This search goes through 16 crystals that contain nickel for a transverse speed of sound of 2.80 km/s, within 0.09 km/s. PET-OMat-S calculations in UPET treat one candidate at a time.

Known values of the mean nearest-neighbour distance, from earlier calculations:

| candidate | structure | mean nearest-neighbour distance (Å) |
|---|---|---|
| NiCu5Sn6 | R-3 | 2.591 |
| Fe2NiPt | C2/m | 2.559 |
| NiPdSn2 | P-3m1 | 2.647 |
| TiNi6Si3Ge3 | P-6m2 | 2.422 |
| InNiAu2 | P4/mmm | 2.879 |
| Fe7NiB4 | Cmm2 | 2.144 |
| Ti2NiPtSi2 | Pmn2_1 | 2.447 |
| Co2Ni3Si10 | R-3m | 2.312 |
| NiCuAuSn | Pmm2 | 2.670 |
| VFeNi3Pt3 | P-4m2 | 2.616 |
| MnNiC2O6 | R-3 | 1.471 |
| Co2NiPt | Cmmm | 2.557 |
| ZrNi6Si3Ge3 | P-6m2 | 2.419 |
| AlNiCuW | P4mm | 2.527 |
| TaNi6Si4 | P-6m2 | 2.304 |
| MnFe3Ni3Pd | P4mm | 2.526 |

Among crystals that contain nickel, a larger mean nearest-neighbour distance has mostly gone with a lower transverse speed of sound in earlier results. The choice follows this trend. The search starts with Ti2NiPtSi2, which gives 3.34 km/s. Too high. Next comes NiCuAuSn, with a larger mean nearest-neighbour distance of 2.670 Å. Result: 1.53 km/s. The last two results, joined by a straight line, reach the target at a mean nearest-neighbour distance of about 2.514 Å. Of those left, MnFe3Ni3Pd (2.526 Å) is closest. It gives 2.91 km/s. Linear estimate: a mean nearest-neighbour distance of about 2.537 Å. Nearest remaining candidate: AlNiCuW, at 2.527 Å. Result: 2.80 km/s. A match. Search finished after four runs.